This section searches 15 crystals that contain selenium for a minimum direct gap of 1.05 eV ± 0.07 eV. Calculations use PBE in GPAW 26.7.0, one candidate at a time. All structures had been relaxed beforehand using PBEsol.

Known values of mean atomic mass for all candidates:

| candidate | structure | mean atomic mass (u) |
|---|---|---|
| Al3InCd2Se8 | C2 | 75.2 |
| OsSbSe | P2_1/c | 130.3 |
| ZnBe3Se4 | P3m1 | 51.0 |
| Zn2TeSe | P3m1 | 84.3 |
| Mg4Te3Se | P3m1 | 69.9 |
| Ta3NbSe16I2 | F222 | 97.9 |
| BeCd3Se2S2 | Cmm2 | 71.0 |
| MgZnSeS | R3m | 50.2 |
| Cd6HgPbSe8 | Pm | 107.1 |
| MgCdSeS | P3m1 | 61.9 |
| BaSeS | Cc | 82.8 |
| K2SnSe3 | P-1 | 72.3 |
| Zn3Pb3SeS5 | P3m1 | 88.1 |
| GeSe | R3m | 75.8 |
| Mg3TeSeS | P3m1 | 51.9 |

Trend used for selection, valid for crystals that contain selenium: a higher mean atomic mass usually goes with a smaller minimum direct gap, according to earlier results.

First calculated: BeCd3Se2S2, with a minimum direct gap of 1.40 eV. The result exceeds the target. The next choice, BaSeS, has a higher mean atomic mass of 82.8 u and gives 1.07 eV. Search complete: this crystal meets 1.05 eV.